This part of the work searches over strain along [010] under uniaxial stress for TaNb2Al7Ni2 (Cm) until its uniaxial stress matches 3.14 GPa to within 0.80 GPa, using PET-OMat-S calculations in UPET. The available settings are -3, -1.5, +1.5 and +3 %, and nothing in between can be run.

Starting from -3 %, we get -8.96 GPa. So far the result is too low. Since more stretching needs more tensile stress, we moved to +1.5 % next, and that gave 3.70 GPa. We are now within the tolerance of the target, so no further runs are needed. In total the search took two runs. Between the runs, the value would hit exactly 3.14 GPa at roughly +1.30 %, going by interpolation.